Among 11 crystals of space group P2_1/m, I looked for one with a band gap of 4.299 eV within 0.200 eV, calculating the band gap with r2SCAN in VASP for one candidate at a time.

The candidates and their known mean atomic masses are shown in the table below.

```
candidate	mean atomic mass (u)
Si2SnN4	32.99
PbSO3	57.45
Sc3InN4	38.21
CuSnO2	53.56
Na2ScPCO7	20.49
In3BiS6	74.58
Si2GeN4	26.40
BaSrPb4	175.62
ZrRuSi	73.46
Si3Sn	50.74
CoPt3Si4	94.56
```

The choice of candidates was guided by earlier results for crystals of space group P2_1/m, in which a higher mean atomic mass was mostly accompanied by a smaller band gap.

1. The first candidate was ZrRuSi, for which I obtained a band gap of 0.000 eV.
2. This is too low, so I turned to a crystal with a lower mean atomic mass: Na2ScPCO7, whose mean atomic mass is 20.49 u. It gave 5.019 eV.
3. Drawing a straight line through the two most recent points, I expect the target at a mean atomic mass of roughly 28.09 u. I therefore calculated Si2GeN4, whose mean atomic mass of 26.40 u is the closest left, and obtained 4.213 eV.

This matches the target of 4.299 eV within the tolerance, so the search ended here after three runs.